Search among films with (111) faces for a crystal with a prescribed electron affinity

Calculations with GPAW 26.7.0 at the r2SCAN level were carried out candidate by candidate to find which of 13 films with (111) faces has an electron affinity of 0.82 eV within 0.10 eV.

From earlier calculations, the mean nearest-neighbour distance is available for all candidates. These values are listed below.

```
candidate,crystal structure,film,mean nearest-neighbour distance (Å)
Cs2TeCl6(111),Fm-3m,18.1 Å,2.80
CaCl2(111),fluorite,7.6 Å,2.90
Mg2Ge(111),antifluorite,7.4 Å,2.72
Na2S(111),antifluorite,7.5 Å,2.80
CaF2(111),–,"9 Å, F at the surface",2.36
CdF2(111),fluorite,15.6 Å,2.33
K2Te(111),antifluorite,9.5 Å,3.52
Rb2SnCl6(111),Fm-3m,17.5 Å,2.69
Mg2Si(111),antifluorite,3.7 Å,2.70
Ba2Si(111),antifluorite,13.9 Å,3.48
K2S(111),antifluorite,8.5 Å,3.20
Cu2O(111),Pn-3m,7.3 Å,1.84
Rb2S(111),antifluorite,18.1 Å,3.36
```

The choice among the candidates is guided by earlier results for films with (111) faces, in which a larger mean nearest-neighbour distance mostly came with a smaller electron affinity.

Calculated first, Na2S(111) has an electron affinity of 1.23 eV. Being too high, this led us to a candidate with a larger mean nearest-neighbour distance, namely CaCl2(111) (2.90 Å), for which the calculation gives 1.88 eV. The result for CaCl2(111) runs counter to the rule of thumb and lies further from the target, so the mean nearest-neighbour distance does not settle the matter by itself. With the result above the target, we turned to K2S(111), whose mean nearest-neighbour distance of 3.20 Å is larger, and found 0.80 eV. As this value agrees with 0.82 eV within the tolerance, this is the crystal sought, and the search ends here.